**Finding the share of Mo replaced by W that gives MoS2 (single layer) a target mean nearest-neighbour distance**

The question here is at which share of Mo replaced by W the mean nearest-neighbour distance of MoS2 (single layer) reaches 2.3845 Å, within 0.0005 Å. We answer it with LDA calculations in VASP 6.6.1. The set of settings that can be run is fixed to 0, 25, 50, 75 and 100 %.

Running at 100 % first, we obtain 2.3902 Å. With the first run at the end of the range already too high, every remaining candidate lies on one side. The workflow picks 50 % and obtains 2.3847 Å. The result falls within the tolerance, which completes the search.